The task is to find a crystal among 10 films with (10-11) faces whose density of states near the Fermi level is 0.399 states/eV per atom. A deviation of 0.030 states/eV per atom is allowed. We calculate one candidate after another with PBEsol in Quantum ESPRESSO 7.5.

The mean nearest-neighbour distance of each candidate was calculated earlier. The next table gives these values.

| candidate | crystal structure | film | mean nearest-neighbour distance (Å) |
|---|---|---|---|
| Fe3Ni2(10-11) | R-3m | 9.9 Å | 2.36 |
| RhPb(10-11) | P6/mmm | 12.1 Å | 2.65 |
| Ca2N(10-11) | R-3m | 9.1 Å | 2.33 |
| MoB2(10-11) | P6/mmm | 10.2 Å | 1.90 |
| Ti2O3(10-11) | R-3c | 8.3 Å | 1.90 |
| Rh(10-11) | hcp | 8.2 Å | 2.63 |
| Li3In2(10-11) | R-3m | 3.9 Å | 2.88 |
| Ta2VN3(10-11) | P-62m | 9.6 Å | 1.96 |
| CdIr4(10-11) | R-3m | 4.7 Å | 2.56 |
| LaAu2(10-11) | P6/mmm | 10.8 Å | 2.85 |

We know something about films with (10-11) faces from earlier results. Their mean nearest-neighbour distance and density of states near the Fermi level mostly rise together. So a candidate with a larger mean nearest-neighbour distance likely has a higher density of states near the Fermi level. The first calculation is for CdIr4(10-11). It gives 1.249 states/eV per atom. The last result is too high. We therefore try MoB2(10-11), whose mean nearest-neighbour distance of 1.90 Å is smaller. This gives 0.356 states/eV per atom. This is too low. So we pick a crystal with a larger mean nearest-neighbour distance: Ta2VN3(10-11), with 1.96 Å. It gives 0.411 states/eV per atom. This is the crystal we were looking for. The search stops here.